Volume per atom of TiWSiC (R3m) as a function of biaxial strain in the (0001) plane

Target: a volume per atom of 12.989 Å³ ± 0.030 Å³ for TiWSiC (R3m). Parameter varied: biaxial strain in the (0001) plane. Method: PBEsol, SIESTA 5.4.2. Calculations can be carried out at the following settings only: -2.4, -1.2, 0, +1.2 and +2.4 %.

First setting: 0 %. Result: 12.867 Å³. The current result is too low. It is known that stretching a crystal usually gives it more volume, so the search moves to +2.4 %, where the value is 13.138 Å³. Drawing a straight line through the two latest results puts the target near +1.1 %, so the next run is at +1.2 %. It gives 13.002 Å³. The result agrees with the target of 12.989 Å³ to within the tolerance, so the search is complete after three runs.

The runs described above are listed below in the order in which they were carried out.

| strain (%) | volume per atom (Å³) |
|---|---|
| 0 | 12.867 |
| 2.4 | 13.138 |
| 1.2 | 13.002 |